The question here is which of 10 crystals of space group C2 has a formation energy of -0.988 eV/atom, to within 0.030 eV/atom. I calculated the formation energy of the candidates one after another with SevenNet-0, using SevenNet.

The following table gives the previously calculated mean nearest-neighbour distance for each candidate.

| candidate | mean nearest-neighbour distance (Å) |
|---|---|
| LuBiSb | 3.125 |
| Zr3Si3N8 | 1.817 |
| Al3GaIn6P10 | 2.481 |
| AlGa3In6P10 | 2.482 |
| Ti2Si3Ge | 2.579 |
| Co4RuMo3 | 2.399 |
| Si2GeO6 | 1.644 |
| Rb4Ni3Pd3S8 | 2.520 |
| ZrHf5N2 | 2.245 |
| ZrHf5S2 | 2.480 |

The choice of candidates was guided by earlier results for crystals of space group C2, in which a larger mean nearest-neighbour distance was mostly accompanied by a higher formation energy.

The first candidate was ZrHf5S2, for which I obtained a formation energy of -0.648 eV/atom. Since the result is above the target, the next candidate was ZrHf5N2, with a smaller mean nearest-neighbour distance of 2.245 Å. This gave -1.005 eV/atom. The crystal thus meets the criterion, and the search was complete after two runs.